Out of 11 sheets that contain antimony, one with an energy above the bulk of 0.40 J/m² is sought, within 0.01 J/m². Each candidate is calculated in turn with LDA in CP2K.

Previous calculations provide the mean nearest-neighbour distance for all candidates:

| candidate | form | mean nearest-neighbour distance (Å) |
|---|---|---|
| Sb4Te3Se3 | 3 layers | 2.9031 |
| ScSbTe2Se | 3 layers | 2.8195 |
| PbSb2Te4 | 2 layers | 3.0558 |
| GaSbTe3 | single layer | 2.8656 |
| Sb2As2Te3Se3 | single layer | 2.6135 |
| SbI3 | single layer | 3.0074 |
| Bi2Sb2Te5Se | single layer | 2.9377 |
| BiSbTe3 | 3 layers | 3.0440 |
| Sb4Se3S3 | 2 layers | 2.5777 |
| Ge3Sb2O9 | single layer | 1.7571 |
| BiSbTe2Se | 3 layers | 2.9684 |

The search relies on a trend seen in earlier results for sheets that contain antimony. Those with a larger mean nearest-neighbour distance mostly have a lower energy above the bulk.

The first candidate is GaSbTe3. Its energy above the bulk comes out as 0.31 J/m². The result is below the target. A crystal with a smaller mean nearest-neighbour distance is next, Sb2As2Te3Se3 at 2.6135 Å, and it gives 0.46 J/m². The last two results, on a straight line, point to a mean nearest-neighbour distance of about 2.7143 Å. Among those left, ScSbTe2Se is closest with 2.8195 Å. Its result is 0.36 J/m². The search ends without a match. Based on the results so far and the rule that guided the search, the wanted crystal should have a mean nearest-neighbour distance between 2.6135 Å and 2.8195 Å. None of the untried candidates falls in that range. The closest result was that of ScSbTe2Se, at 0.36 J/m².